The density of Li6SeC (P-6m2) as a function of the pressure

A search was made for the pressure at which the density of Li6SeC (P-6m2) equals 2.314 g/cm³ to within 0.020 g/cm³, using r2SCAN as implemented in VASP 6.6.1. Calculations are available only at 0, 3, 6 and 9 GPa, so the search is confined to these settings.

A first run at 0 GPa produces 2.099 g/cm³. Because pressure raises the density, a result that is too low points to the side of the range where 3 GPa lies, and the run at that setting gave 2.248 g/cm³. Continuing in the same direction, the calculation at 9 GPa gives 2.475 g/cm³. A linear estimate based on the two most recent runs places the target near 4.7 GPa, so the next calculation is made at 6 GPa, the closest available setting. It yields 2.365 g/cm³. No available setting meets the target of 2.314 g/cm³ within the tolerance. It falls between the results of the adjacent settings 3 GPa and 6 GPa, of which 6 GPa comes closest with 2.365 g/cm³. Linear interpolation between them places the target at roughly 4.7 GPa.